Locating a target value of formation energy among crystals of space group Cm

We sought, among 13 crystals of space group Cm, a crystal with a formation energy of −2.4300 eV/atom, within 0.1000 eV/atom. The formation energy was calculated for one candidate at a time with r2SCAN in VASP.

The following table lists, for each candidate, the mean nearest-neighbour distance established in earlier calculations.

```
candidate,mean nearest-neighbour distance (Å)
MgCd6Te6Se,2.78
Sc2GaInN4,2.20
Mg5Zn3Se4S4,2.44
Si6GeSn2C3,2.07
Mg4ZnCdO6,1.98
Ga3In2Sb4As,2.62
Al4In2Sb3As3,2.56
In5Ag4Au2Sn,2.84
Zn2CdHg3Te6,2.73
Mg3Zn2CdO6,1.98
GeSnTeSe,2.75
NaLiY2Se4,2.80
MgTaVO6,1.82
```

Among crystals of space group Cm, a larger mean nearest-neighbour distance has in earlier results mostly gone with a higher formation energy. The selection of candidates was guided accordingly.

The first candidate is Sc2GaInN4, for which the formation energy comes out at −1.0850 eV/atom. The value lies above the target. The next candidate, Mg4ZnCdO6, has a smaller mean nearest-neighbour distance of 1.98 Å and yields −2.4049 eV/atom. This is the crystal sought, identified after two runs.